Which share of P replaced by As gives CaAgP (P-62m) a formation energy of -0.906 eV/atom within 0.001 eV/atom? Runs with r2SCAN in the unnamed plane-wave code answer this. Calculations can be run at 0, 33.3, 66.7 and 100 % and at no other settings.

At 0 %: -0.877 eV/atom. With the value from the extreme setting too high, the search moves inward to 33.3 %, which gives -0.887 eV/atom. A straight line through the last two runs reaches the target at about 97 %. The nearest available setting, 100 %, gives -0.906 eV/atom. The search is complete after three runs, as this result lies within tolerance.